Selecting from crystals that contain sodium by band gap

This search identifies, among 12 crystals that contain sodium, a crystal whose band gap equals 1.17 eV within 0.10 eV, calculating one candidate at a time (r2SCAN, VASP). Structures were relaxed beforehand with LDA. Known values of mean atomic mass for all candidates are given below.

<table>
<tr><th>candidate</th><th>structure</th><th>mean atomic mass (u)</th></tr>
<tr><td>NaLaZr2O6</td><td>Cm</td><td>44.0</td></tr>
<tr><td>Na2S</td><td>antifluorite</td><td>26.0</td></tr>
<tr><td>Na3TaSb2O9</td><td>P-3m1</td><td>42.5</td></tr>
<tr><td>NaTaSO2</td><td>P4/mmm</td><td>53.6</td></tr>
<tr><td>NaTaS2O</td><td>P4/mmm</td><td>56.8</td></tr>
<tr><td>NaLaTi2O6</td><td>Pmm2</td><td>35.4</td></tr>
<tr><td>Na4Ag4TeSe2S</td><td>I4mm</td><td>70.1</td></tr>
<tr><td>NaBrF</td><td>I4/mmm</td><td>40.6</td></tr>
<tr><td>NaTiSeS</td><td>Pmm2</td><td>45.5</td></tr>
<tr><td>Na2TeH2O</td><td>Pm</td><td>31.9</td></tr>
<tr><td>NaSmS2</td><td>R-3m</td><td>59.4</td></tr>
<tr><td>NaNbO3</td><td>Pna2_1</td><td>32.8</td></tr>
</table>

Guided by earlier results, in which crystals that contain sodium with a higher mean atomic mass mostly show a smaller band gap, the search proceeds accordingly.

We start with NaLaTi2O6, whose band gap comes out as 2.48 eV.

Since the value lies above the target, we turn to NaTiSeS, whose mean atomic mass is higher at 45.5 u. It gives 0.00 eV.

Joining the last two results by a straight line gives a mean atomic mass of about 40.7 u for the target. NaBrF, with 40.6 u, is nearest and gives 1.10 eV.

This crystal fulfils the requirement, and the search is complete after three runs.